The question addressed here is what biaxial strain in the (10-10) plane gives Zn2BeS3 (P3m1) a mean nearest-neighbour distance of 2.203 Å, within 0.001 Å. It is answered by a sequence of PBEsol calculations in Quantum ESPRESSO 7.5. Calculations are available only at the following settings: 0, +1, +2 and +3 %.

The search begins at +1 %, where the result is 2.210 Å. So far the result is too high. It is known that stretching a crystal usually moves its atoms apart. The search therefore moves to 0 %, which yields 2.203 Å. With this result inside the tolerance, the search is complete after two runs.